### Volume per atom of Y3ZnTlP4 (P-43m) as a function of pressure

Y3ZnTlP4 (P-43m): vary pressure until the volume per atom is 28.5 Å³ (tolerance 0.1 Å³). Calculated with PET-OMAD-S using UPET. Runs are available only at 0, 1, 2 and 3 GPa.

Initial setting 3 GPa, result 27.1 Å³.
Value so far is too low. Since pressure lowers the volume per atom, the next setting is 2 GPa, which gives 27.7 Å³.
From a linear fit to the last two runs, target near 0.7 GPa. Closest setting 1 GPa gives 28.3 Å³.
The last step helped but did not reach the target, so 0 GPa is next. It gives 29.0 Å³.
The two neighbouring settings 0 GPa and 1 GPa bracket the target of 28.5 Å³, yet both results are outside the tolerance, so the search stops here. Nearest result: 28.3 Å³, for 1 GPa. Linear estimate of where the target would be reached: 0.7 GPa.

Run list, in order of execution:

| pressure (GPa) | volume per atom (Å³) |
|---|---|
| 3 | 27.1 |
| 2 | 27.7 |
| 1 | 28.3 |
| 0 | 29.0 |